PBEsol calculations in GPAW 26.7.0 are used to find the pressure at which HfNiSi (half-Heusler) has a lattice parameter a of 5.58 Å, to within 0.01 Å. Only the settings 0, 4, 8 and 16 GPa are open for runs.

The first run, at 0 GPa, gives 5.73 Å. The last result is too high, and pressure usually shortens the lattice parameters. The next run therefore uses 8 GPa and gives 5.65 Å.

Drawing a straight line through the last two results gives about 15.0 GPa. 16 GPa is the nearest setting and yields 5.58 Å. This meets the target within the tolerance, and no further runs are needed.